Which of 12 crystals of space group P3m1 has a band gap of 1.803 eV, within 0.080 eV? Band gap is calculated for one candidate at a time with PW91 in ABINIT. Crystal structures were relaxed with PBEsol before these calculations.

Mean atomic mass is already known for each candidate:

\begin{tabular}{lr}
\hline
candidate & mean atomic mass (u) \\
\hline
Ge2Sn & 88.0 \\
MgPb2SeS2 & 97.0 \\
YScN2 & 40.5 \\
Al3GaSb4 & 79.7 \\
InAlN2 & 42.5 \\
ScAl2N3 & 23.5 \\
Hg2SeS & 128.1 \\
ScGa2N3 & 37.7 \\
ZrSi2Ge2C & 50.8 \\
SiC & 20.0 \\
ScIn2N3 & 52.8 \\
ZrTiRuN3 & 47.0 \\
\hline
\end{tabular}

For crystals of space group P3m1, earlier results indicate that the band gap is mostly smaller where the mean atomic mass is higher. Candidates are selected accordingly.

For ScIn2N3, the first candidate, the calculation gives 0.769 eV. Below target. A candidate with a lower mean atomic mass is taken: SiC, mean atomic mass = 20.0 u, giving 1.783 eV. The result matches 1.803 eV, so this crystal is the one sought. The search ends after two runs.